At which strain along [001] under uniaxial stress does the minimum direct gap of ZrO2 (P4_2/nmc) come to 3.841 eV, within 0.020 eV? I settle this with RPBE calculations in ABINIT. Before these calculations, I had relaxed the crystal structures with PBEsol. I can run the calculations only at the following settings: -3, -1.5, 0, +1.5 and +3 %.

Run 1 is at 0 %. It gives 4.202 eV. Too high so far. Since a single point does not tell me the direction, I run at -3 % as well and obtain 3.830 eV. This is within the tolerance, so I stop here. An interpolation between the runs puts exactly 3.841 eV at roughly -2.91 %.